The task is to find, among 9 crystals of space group P-6m2 that contain nitrogen, one whose elastic constant C44 is 141.10 GPa, within 5.00 GPa. Candidates are calculated one after another with r2SCAN in the unnamed code. The candidates and their formation energy, as found in earlier calculations, are these:

```
candidate  formation energy (eV/atom)
Hf3MoN4                         -1.37
CrMoCN                          -0.23
NbW2CN2                         -0.66
Zr2HfNbN4                       -1.72
Zr3MoN4                         -1.41
Zr2HfTaN4                       -1.71
ZrTaN2                          -1.56
Zr2TiNbN4                       -1.69
Nb2WCN2                         -0.74
```

Among crystals of space group P-6m2 that contain nitrogen, a higher formation energy has mostly gone with a higher elastic constant C44 in earlier results, and this guides which candidate we try.

Candidate one: Zr2HfTaN4. Result: 131.14 GPa. That's too low, so next is a crystal with a higher formation energy: ZrTaN2, at -1.56 eV/atom. It gives 140.75 GPa. This crystal meets the target, and the search ends after two runs.